# Setting the density of SiO2 (rutile) by strain along [110] under uniaxial stress

Which strain along [110] under uniaxial stress gives SiO2 (rutile) a density of 4.56 g/cm³? A deviation of up to 0.01 g/cm³ is accepted. The density is calculated with non-SCC DFTB in DFTB+ 25.1. The available settings are -3.6, -2.4, -1.2 and 0 %. No others can be computed.

A first calculation at 0 % gives 4.45 g/cm³.

The value so far is too low. Since stretching a crystal usually lowers its density, the next setting is -2.4 %. It gives 4.52 g/cm³.

Assuming a straight line through the last two runs, the target falls at about -3.8 %. The nearest setting, -3.6 %, gives 4.55 g/cm³.

This is within the tolerance. The search ends.